### Picking a crystal by its surface energy among films with (110) faces that contain niobium

We search 9 films with (110) faces that contain niobium for a surface energy of 2.09 J/m², within 0.04 J/m², calculating one candidate after another with PBE in VASP.

For each candidate, the mean nearest-neighbour distance is already known from earlier calculations, as listed here.

```json
[
  {"candidate": "NbAlRu2(110)", "crystal structure": "P4/mmm", "film": "4.4 Å", "mean nearest-neighbour distance (Å)": 2.58},
  {"candidate": "ZrNbCN(110)", "crystal structure": "P4/mmm", "film": "4.6 Å", "mean nearest-neighbour distance (Å)": 2.18},
  {"candidate": "HfNbC2(110)", "crystal structure": "P4/mmm", "film": "4.6 Å", "mean nearest-neighbour distance (Å)": 2.20},
  {"candidate": "NbVC2(110)", "crystal structure": "P4/mmm", "film": "6.5 Å", "mean nearest-neighbour distance (Å)": 2.10},
  {"candidate": "Ba2YNbO6(110)", "crystal structure": "Fm-3m", "film": "12.0 Å", "mean nearest-neighbour distance (Å)": 2.17},
  {"candidate": "NbP(110)", "crystal structure": "I4_1md", "film": "4.7 Å", "mean nearest-neighbour distance (Å)": 2.50},
  {"candidate": "TiNbRu2(110)", "crystal structure": "P4/mmm", "film": "6.6 Å", "mean nearest-neighbour distance (Å)": 2.65},
  {"candidate": "NbNiSi(110)", "crystal structure": "half-Heusler", "film": "4.0 Å", "mean nearest-neighbour distance (Å)": 2.38},
  {"candidate": "Nb(110)", "crystal structure": "bcc", "film": "14.0 Å", "mean nearest-neighbour distance (Å)": 2.81}
]
```

Earlier results for films with (110) faces that contain niobium show that those with a larger mean nearest-neighbour distance mostly have a higher surface energy. We use this to choose the next candidate.

1. The first calculation, for HfNbC2(110), gives a surface energy of 1.70 J/m².
2. Too low, which points to a larger mean nearest-neighbour distance. NbNiSi(110), at 2.38 Å, gives 1.95 J/m².
3. A straight line through the last two results puts the target at a mean nearest-neighbour distance of about 2.48 Å. The nearest remaining candidate is NbP(110), at 2.50 Å, and it gives 1.99 J/m².
4. Fit a straight line to the last two results and the target falls at a mean nearest-neighbour distance of roughly 2.80 Å. We take Nb(110), with 2.81 Å, and get 2.07 J/m².

This is the crystal we were after, found after four runs.